Target for KCl (rock salt): volume per atom of 30.78 Å³, tolerance 0.60 Å³. The setting varied is share of Cl replaced by I. Calculations use PBEsol in VASP 6.6.1. The available settings are 0, 25, 50, 75 and 100 %, and no others can be run.

The starting run, at 25 %, yields 34.34 Å³. Too high, and the direction is not yet known. Second run at 0 %: 30.47 Å³. This result is close enough to 30.78 Å³, and the search ends. Interpolated setting for exactly 30.78 Å³: about 2.0 %.